**Which of the crystals that contain bromine has the wanted volume per atom**

Among 12 crystals that contain bromine, which one has a volume per atom of 43.47 Å³, within 1.00 Å³? PBEsol calculations in VASP are run for one candidate at a time. The mean atomic mass is known for all candidates and is given here.

| candidate | mean atomic mass (u) |
|---|---|
| K2HBr (P4/mmm) | 39.8 |
| Cs2SnBr4Cl2 (I4/mmm) | 86.1 |
| CaBrCl (P2/m) | 51.8 |
| LiBrF (I4/mmm) | 35.3 |
| YInAsBr3 (Pmmm) | 86.4 |
| AlCuBrN (R3m) | 46.1 |
| CsPbI2Br (P4/mmm) | 134.8 |
| CsPbIBr2 (Amm2) | 125.4 |
| Ca6As2Br3Cl3 (P4mm) | 52.6 |
| Cs2Pb2BrCl5 (I4/mmm) | 93.7 |
| Cs4LiNiBr8 (P4/mmm) | 88.3 |
| BaIBr (half-Heusler) | 114.7 |

The choice follows a trend seen in earlier results for crystals that contain bromine. There, a higher mean atomic mass mostly means a larger volume per atom.

Run 1 is AlCuBrN. Its volume per atom comes out as 16.40 Å³.

That is too low. So the next candidate has a higher mean atomic mass: CsPbI2Br, with 134.8 u. It gives 46.21 Å³.

By a straight line through the two latest results, the target lies near a mean atomic mass of 126.6 u. CsPbIBr2 is closest among the rest, at 125.4 u, and gives 43.63 Å³.

This crystal meets the target. Done.